### Exercise: screening crystals of space group R3m for a target Debye temperature

Exercise: search 11 crystals of space group R3m for a Debye temperature of 210 K. The tolerance is 10 K. We calculate one candidate at a time with SevenNet-0 in SevenNet.

The table lists the mean nearest-neighbour distance of each candidate. These values come from earlier calculations.

```
candidate    mean nearest-neighbour distance (Å)
PrYO2F2                                   2.3680
ZrHfWMo3                                  2.8361
TiNb3CN3                                  2.1806
HfVMoC2                                   2.1321
ZnBe2Cd2Te5                               2.5757
La2PdPtBi2                                2.9951
Si3PbC4                                   1.8177
VSn3TeS7                                  2.5120
AlB4As4N                                  1.9513
MgZnCd2S4                                 2.4522
ZnSiN2                                    1.7971
```

Earlier results give us a guide for crystals of space group R3m. In them, the mean nearest-neighbour distance and the Debye temperature mostly move in opposite directions. So a larger mean nearest-neighbour distance points to a lower Debye temperature.

1. The first candidate is MgZnCd2S4. Its Debye temperature comes out as 261 K.
2. Too high. Next comes ZnBe2Cd2Te5, with a larger mean nearest-neighbour distance of 2.5757 Å. It yields 173 K.
3. A straight line through the last two results puts the target at a mean nearest-neighbour distance of about 2.5238 Å. Of the remaining crystals, VSn3TeS7 comes nearest, with 2.5120 Å. It gives 207 K.

The tolerance is met. We have found the crystal after three runs.